# Finding the share of Sn replaced by Zr that gives KLaSn2O6 (P4/mmm) a target lattice parameter a

For KLaSn2O6 (P4/mmm), we look for the share of Sn replaced by Zr that gives a lattice parameter a of 4.1387 Å within 0.0020 Å, using PBE calculations in the unnamed plane-wave code. We restrict the calculations to the settings 0, 25, 50, 75 and 100 %, since the setup admits no others.

We start at 50 % and obtain 4.1201 Å. This is too low, and one run does not show which way to go, so we make a second run at 75 %. It gives 4.1311 Å. A linear estimate from the last two runs places the target near 92 %. We run at 100 %, the closest setting available, and obtain 4.1394 Å. The result meets the target of 4.1387 Å within the tolerance, so the search stops here.